# Finding the share of S replaced by Se that gives SiS2 (CdI2 type) a chosen density

For SiS2 (CdI2 type), what share of S replaced by Se gives a density of 4.840 g/cm³ within 0.090 g/cm³? Calculations with r2SCAN+D3(BJ), done in the unnamed plane-wave code, will tell us. The available settings are 0, 25, 50, 87.5 and 100 %. Any answer therefore has to be one of these values.

Our first calculation is at 87.5 %. The result is 4.577 g/cm³. The result lies below the target, but from a single run the right direction is unknown. A run at 25 % gives 3.369 g/cm³. The last step went the wrong way, so we try 100 %, on the other side. It gives 4.791 g/cm³. The value is within the tolerance, which completes the search after three runs.